The aim is to find the share of Al replaced by In at which Al3GaO6 (Cm) reaches a volume per atom of 12.7 Å³, to within 0.3 Å³. We use PBE calculations, run in Quantum ESPRESSO 7.5. The workflow supports runs at 0, 33.3, 66.7 and 100 % and at no other settings.

We start at 100 %, which gives 13.7 Å³.
A first run at the outermost setting gave a value that was too high. The only way to go from there is toward the other end, so we tried 66.7 % next and got 12.0 Å³.
This one does not resolve. The target, 12.7 Å³, falls between the results for the neighbouring settings 66.7 % and 100 %, and both are outside the tolerance. 66.7 % is the closer of the two, giving 12.0 Å³. A straight-line estimate places the target at about 80 %.